On the biaxial strain in the (001) plane required for a prescribed volume per atom of HfWO4 (Cmmm)

At which biaxial strain in the (001) plane does the volume per atom of HfWO4 (Cmmm) come to 11.95 Å³, within 0.01 Å³? This is determined from r2SCAN calculations carried out in the unnamed plane-wave code. Runs can be performed at -1.5, -1, -0.5 and 0 % and at no other settings.

The search begins at -1 %, where the value is 11.85 Å³. The current value is too low. It is known that stretching a crystal usually gives it more volume. The search therefore moves to 0 %, which yields 11.95 Å³. With this result inside the tolerance, the search ends.